Goal: a band gap of 1.84 eV (within 0.01 eV) for ScAl2InN4 (P3m1), reached by changing the strain along [0001] under uniaxial stress. Calculations were done with PBEsol in VASP 6.6.1. The possible settings were -3, -2, -1 and 0 %, and runs were restricted to these.

Starting at −2 %, we obtained 1.79 eV. The value fell short of the target. To find the direction, we added a run at 0 % and obtained 1.67 eV. From a linear estimate through the last two runs, the target lay at about −2.8 %. We ran the nearest available setting, −3 %, and got 1.84 eV. The value was within the tolerance, so we stopped after three runs.